The question here is at which biaxial strain in the (0001) plane the density of Si3Ge6SnPb2 (P31m) reaches 5.508 g/cm³, within 0.010 g/cm³, and calculations with PET-OMat-S in UPET are used to answer it. The search is confined to the settings -2.4, -1.6, -0.8 and 0 %, since these are the only ones at which a run can be made.

The first run, at 0 %, gives 5.436 g/cm³.
It is known that stretching a crystal usually lowers its density. With the current value too low, this fixes the side on which the search must continue, and the run with -0.8 % returned 5.503 g/cm³.
This meets the target 5.508 g/cm³ within the tolerance, which concludes the search after two runs.